Which of 11 crystals of space group I-42d has a transverse speed of sound of 1.486 km/s within 0.040 km/s? Candidates are calculated one at a time with PBEsol in the unnamed plane-wave code.

Mean nearest-neighbour distance for each candidate, from earlier calculations:

\begin{tabular}{lr}
\hline
candidate & mean nearest-neighbour distance (Å) \\
\hline
LiBS2 & 2.05 \\
AgBS2 & 2.08 \\
GaAgSe2 & 2.47 \\
LiAlTe2 & 2.65 \\
CdPbP2 & 2.57 \\
LiInTe2 & 2.74 \\
LiGaTe2 & 2.65 \\
MgHgTe2 & 2.79 \\
NaAlS2 & 2.39 \\
Hf2AlPt2Sb & 2.66 \\
Zn2TeSe & 2.49 \\
\hline
\end{tabular}

The choice of candidate follows a trend seen in earlier results for crystals of space group I-42d. There, a larger mean nearest-neighbour distance mostly comes with a lower transverse speed of sound.

The search starts with CdPbP2, which gives 2.046 km/s.

The last value is too high. Moving to a larger mean nearest-neighbour distance, the next candidate is MgHgTe2, with 2.79 Å. It gives 1.460 km/s.

This crystal meets the target of 1.486 km/s within tolerance. The search ends after two runs.